This section describes a search among 15 crystals that contain aluminium for a Young's modulus of 117 GPa, within a tolerance of 10 GPa. Each candidate was calculated in turn with PET-OMat-S as implemented in UPET.

The table below gives the formation energy for each candidate, as obtained in earlier calculations.

```
candidate,structure,formation energy (eV/atom)
Al6Ni3PtRu2,P4/mmm,-0.722
Al4AsP3,Pm-3m,-0.292
Al2SbAs,P4/mmm,0.003
ScAl2GaN4,R-3m,-1.081
Al5In2Sb2As5,R3m,-0.297
Sc4Al3InN8,C2/m,-1.337
Al2FeCo3,P-3m1,-0.429
Al5RhWMo,P4/mmm,-0.179
Al5B2N7,R3m,-1.134
Al2GaCu2,P3m1,-0.131
NbAl10Mo,R-3,-0.233
Al2B2AsP3,Amm2,-0.201
AlIn3BiAs3,R3m,-0.141
TaAl2Co,I4/mmm,-0.093
Al3Ga3As2PN3,P31m,-0.307
```

In earlier results for crystals that contain aluminium, the formation energy and the Young's modulus mostly move in opposite directions, so that a higher formation energy goes with a lower Young's modulus. We use this to pick candidates. We started with Al2GaCu2, which gives 79 GPa. This is below the target, so we turned to Al4AsP3, whose formation energy of -0.292 eV/atom is lower. Its result is 119 GPa. With this result, the crystal is identified after two runs.